The question is which biaxial strain in the (0001) plane gives GaN (wurtzite) a volume per atom of 12.3 Å³, within 0.1 Å³. It was answered by calculations with SevenNet-l3i5 in SevenNet. Calculations are available only at the following settings: 0, +1, +2 and +3 %.

The first run, at 0 %, gives 11.7 Å³. The value so far is too low. Since stretching a crystal usually gives it more volume, the next setting to try is +2 %, which gives 12.1 Å³. A straight-line estimate through the last two runs lands at about +3.0 %. Since +3 % is the nearest available setting, that was run next, giving 12.3 Å³. The search is finished: the result lies within the tolerance, reached in three runs.

Each run discussed above appears in the table below, in the order it was performed.

```json
[
  {"strain (%)": 0, "volume per atom (Å³)": 11.7},
  {"strain (%)": 2, "volume per atom (Å³)": 12.1},
  {"strain (%)": 3, "volume per atom (Å³)": 12.3}
]
```